Question: at which biaxial strain in the (001) plane does the density of GeNi2O4 (spinel) reach 5.858 g/cm³, within 0.009 g/cm³? We answer it with calculations using rigid-ion Morse in LAMMPS. The available settings are -1.6, -0.8, 0, +0.8 and +1.6 %. There are no runs at any other setting.

Starting point: 0 %, which gives 5.946 g/cm³. The value so far is too high. Since stretching a crystal usually lowers its density, the next setting to try is +0.8 %, on the side that this points to. It gives 5.899 g/cm³. A straight line through the last two runs reaches the target at about +1.50 %. The nearest available setting is +1.6 %, which gives 5.853 g/cm³. That is close enough to 5.858 g/cm³, within the tolerance, so the search ends after three runs.